The task is to find the biaxial strain in the (11-20) plane that brings the volume per atom of Ir (hcp) to 15.11 Å³, within 0.05 Å³. Each run is a PBE calculation in Quantum ESPRESSO 7.5. Runs are available only at -3, -1.5, 0, +1.5 and +3 %.

The first run, at 0 %, gives 14.54 Å³. So far the value is too low. We know that stretching a crystal usually gives it more volume. The search therefore moves to +1.5 %. The result is 14.83 Å³. Draw a straight line through the last two results. It meets the target near +2.9 %. We run the nearest setting, +3 %, and get 15.14 Å³. This falls within the tolerance. No further runs are needed.